The task is to find, among 8 crystals that contain cadmium, a crystal whose Fermi velocity is 3.52 ×10⁵ m/s within 0.10 ×10⁵ m/s. Each candidate is calculated in turn with PBEsol, using Quantum ESPRESSO 7.5. The structures used here come from an earlier relaxation with PBE. The table below lists the mean atomic mass of every candidate, known beforehand.

| candidate | structure | mean atomic mass (u) |
|---|---|---|
| CdCoO2 | R3m | 51 |
| CdSiN2 | P-6m2 | 42 |
| MnCd2Rh | Heusler | 96 |
| CrCdTe2 | R3m | 105 |
| CdCuO2 | R3m | 52 |
| CdHgO2 | P4/mmm | 86 |
| CdSb | wurtzite | 117 |
| CdTe | rock salt | 120 |

Earlier results hold a useful trend for crystals that contain cadmium. Their Fermi velocities mostly rise with their mean atomic masses, so a higher mean atomic mass points to a higher Fermi velocity, and this guides the choice.

Starting with CdCoO2, the Fermi velocity comes out as 1.15 ×10⁵ m/s. The result is too low. With a higher mean atomic mass of 86 u, CdHgO2 is next and gives 3.56 ×10⁵ m/s. This crystal is the one sought, and the search ends.